The biaxial strain in the (0001) plane that gives MgZn2O3 (P3m1) a chosen mean nearest-neighbour distance

The task is to find a biaxial strain in the (0001) plane for MgZn2O3 (P3m1). At that biaxial strain in the (0001) plane, the mean nearest-neighbour distance should be 1.9768 Å, within 0.0006 Å. Calculations with rigid-ion Morse in LAMMPS 22 Jul 2025 answer this. The settings at which a calculation may be performed are restricted to -0.75, 0, +0.75 and +1.5 %.

The search begins at -0.75 %. There the value is 1.9643 Å.

So far the result was too low. It is known that stretching a crystal usually moves its atoms apart. That pointed to 0 % as the next setting. The run gave 1.9688 Å.

A straight line through the last two runs reaches the target at about +1.33 %. The nearest available setting is +1.5 %. It gives 1.9765 Å.

This result is within the tolerance. In total the search used three runs.